Lattice parameter c of GeSnTeSe (R3m) as a function of share of Se replaced by S

This search varies the share of Se replaced by S for GeSnTeSe (R3m). The target is a lattice parameter c of 7.229 Å, give or take 0.007 Å. The calculations use PBEsol in GPAW. The runs are limited to 0, 33.3, 66.7 and 100 %.

First run: at 0 %, the value is 7.357 Å.

The first run sat at the edge of the available settings. Its value came out too high. All remaining candidates lie on one side, and 33.3 % is next. It yields 7.328 Å.

The last change was in the right direction. It was too small, so 100 % comes next. It yields 7.226 Å.

The run at 100 % gives 7.226 Å, which meets the target of 7.229 Å. The search took three runs.